# Ionisation energy of films with (11-20) faces: selection of a candidate

Which of 12 films with (11-20) faces has an ionisation energy of 5.90 eV, within 0.07 eV? Candidates are calculated one at a time with PBEsol in Quantum ESPRESSO 7.5.

For each candidate, the mean nearest-neighbour distance is already known from earlier calculations and is shown in the table.

| candidate | crystal structure | film | mean nearest-neighbour distance (Å) |
|---|---|---|---|
| KClO3(11-20) | R3m | 8.6 Å | 1.756 |
| GaInSbP(11-20) | P3m1 | 4.2 Å | 2.430 |
| PdTeSe(11-20) | P3m1 | 3.9 Å | 2.533 |
| ScAlO3(11-20) | R3c | 7.6 Å | 1.893 |
| CdS(11-20) | wurtzite | 6.2 Å | 2.470 |
| Cd2Hg2Te3Se(11-20) | P3m1 | 11.3 Å | 2.721 |
| Hg5Te3Se2(11-20) | R3m | 6.8 Å | 2.683 |
| InGaZnO4(11-20) | R3m | 5.0 Å | 1.935 |
| InN(11-20) | wurtzite | 10.6 Å | 2.112 |
| TiSiGeC(11-20) | P3m1 | 5.4 Å | 2.010 |
| MgZnO2(11-20) | R-3m | 6.0 Å | 2.000 |
| Zn4CdTe5(11-20) | R3m | 8.7 Å | 2.612 |

For films with (11-20) faces, earlier results indicate that the ionisation energy is mostly lower when the mean nearest-neighbour distance is larger. This rule guided the next choice.

The first candidate is Hg5Te3Se2(11-20), with an ionisation energy of 5.04 eV. Because the result is too low, InN(11-20) is calculated next, as its mean nearest-neighbour distance of 2.112 Å is smaller. It gives 5.37 eV. Since the value is too low, the next candidate should have a smaller mean nearest-neighbour distance. ScAlO3(11-20) (1.893 Å) is chosen and gives 6.60 eV. A straight line through the last two results puts the target at a mean nearest-neighbour distance of about 2.018 Å. Of the candidates left, TiSiGeC(11-20) comes nearest, with 2.010 Å, and it gives 4.69 eV. From the last two results, a linear estimate gives roughly 1.936 Å for the mean nearest-neighbour distance. The candidate left that comes nearest is InGaZnO4(11-20) (1.935 Å). It gives 5.86 eV. This is the crystal being searched for, and the search ends after five runs.